Finding the strain along [0001] under uniaxial stress that gives Mg3Zn2CdSe3S3 (P31m) the minimum direct gap we want

The question here is at which strain along [0001] under uniaxial stress the minimum direct gap of Mg3Zn2CdSe3S3 (P31m) reaches 1.806 eV, within 0.009 eV. We'll answer it with PBEsol calculations in the unnamed code. The runs are limited to -2.4, -1.2, 0, +1.2 and +2.4 %, with nothing in between.

At -1.2 %, the result is 1.775 eV. We're under the target. To see which way things go, we try 0 %, and that gives 1.736 eV. If you draw a straight line through the last two points, it reaches the target near -2.2 %. So we go to -2.4 %, the closest available, and get 1.805 eV. This result meets the target within the tolerance, and with three runs made, we're finished.